Among 12 crystals of space group C2/m, we look for a maximum zone-centre phonon frequency without LO shift of 326.3 cm⁻¹, allowing a tolerance of 20.0 cm⁻¹. The maximum zone-centre phonon frequency without LO shift is computed with PBEsol in VASP 6.6.1, one candidate at a time. Earlier calculations provide the volume per atom for every candidate. These values are collected below.

\begin{tabular}{lr}
\hline
candidate & volume per atom (Å³) \\
\hline
Ba2LaTaO6 & 15.986 \\
ScInN2 & 11.919 \\
NbP2 & 15.597 \\
K2LaScTe4 & 34.511 \\
YAl2GaN4 & 10.159 \\
Sc2GaInN4 & 11.120 \\
Li2ScBiS4 & 19.130 \\
TaSb2 & 22.146 \\
ScAl5N6 & 8.816 \\
Mg3ZnSe4 & 19.785 \\
In2Cd & 24.202 \\
Mg3ZnO4 & 9.433 \\
\hline
\end{tabular}

The choice of the next candidate follows a tendency seen in earlier results for crystals of space group C2/m, where a larger volume per atom mostly goes with a lower maximum zone-centre phonon frequency without LO shift.

The first candidate is Sc2GaInN4, with a maximum zone-centre phonon frequency without LO shift of 622.4 cm⁻¹.

Since the result is too high, the next candidate should have a larger volume per atom. We choose TaSb2, with 22.146 Å³, and obtain 229.7 cm⁻¹.

From the last two results, a linear estimate suggests a volume per atom of about 19.434 Å³. We therefore calculate Li2ScBiS4, whose volume per atom of 19.130 Å³ is the closest left, and obtain 313.7 cm⁻¹.

This crystal matches the target of 326.3 cm⁻¹ within the tolerance and is the one that was looked for.